Among 12 crystals of space group P6_3mc, find one with a volume per atom of 26.2 Å³ to within 0.5 Å³. Each candidate needs its own MACE-MPA-0+D3(BJ) calculation in MACE.

The known values of mean atomic mass for the candidates are as follows.

| candidate | mean atomic mass (u) |
|---|---|
| HfSiO4 | 45 |
| NbInC2 | 58 |
| ZnHgSe2 | 106 |
| NaSnN | 52 |
| NbTlC2 | 80 |
| YScCO | 40 |
| NbGaC2 | 47 |
| NbAlC2 | 36 |
| HfSiC2 | 58 |
| Ga2SeS | 63 |
| In4PN3 | 67 |
| ZnCdTe2 | 108 |

For crystals of space group P6_3mc, earlier results link mean atomic mass and volume per atom. Where the mean atomic mass is higher, the volume per atom is mostly larger too. That steers the search. First up is NbGaC2, with a result of 13.2 Å³. A higher mean atomic mass should bring the value up. So we try ZnCdTe2, at 108 u. The result is 31.8 Å³. This is above the target. Next comes NbTlC2, whose mean atomic mass is lower: 80 u. It gives 16.0 Å³. The last two results, joined by a straight line, point to a mean atomic mass of roughly 98 u. Next: ZnHgSe2 (106 u), result 26.0 Å³. That matches 26.2 Å³. The search ends after four runs.